Using PBE in the unnamed plane-wave code, we calculate the mean nearest-neighbour distance of 13 crystals of three elements, one at a time, until we find one at 2.10 Å within 0.04 Å. The mean atomic mass of the candidates is already available and is listed here.

\begin{tabular}{lrr}
\hline
candidate & structure & mean atomic mass (u) \\
\hline
Al2InSb3 & Cm & 89 \\
MgCd3O4 & P3m1 & 53 \\
TiGa5Co & P4/mmm & 65 \\
TiTaN2 & Imm2 & 64 \\
Ta3WSi8 & Immm & 79 \\
GaCd4Ni5 & P4/m & 81 \\
Na3AuI4 & R-3m & 97 \\
Zn3Ag3Pb2 & Pmm2 & 117 \\
Al2GaAs3 & Cmc2\_1 & 58 \\
SmLuIn2 & Heusler & 139 \\
B3P2N & Cmc2\_1 & 18 \\
Al3GaP4 & P-43m & 34 \\
Mg3Zn2O5 & R-3m & 28 \\
\hline
\end{tabular}

We can use what earlier results tell us about crystals of three elements. In these, the ones with a higher mean atomic mass mostly also have a larger mean nearest-neighbour distance, and this steers the search.

We begin with Al2InSb3, which gives 2.72 Å.

Too high. The next candidate should have a lower mean atomic mass, so we pick Al3GaP4, with 34 u, and get 2.38 Å.

The result is above the target. We therefore move to a lower mean atomic mass and try B3P2N (18 u), which gives 1.72 Å.

Drawing a straight line through the last two results, we expect the target near a mean atomic mass of 27 u. The closest remaining candidate is Mg3Zn2O5, at 28 u, which gives 2.13 Å.

So this crystal is the one we were searching for, and we can stop here.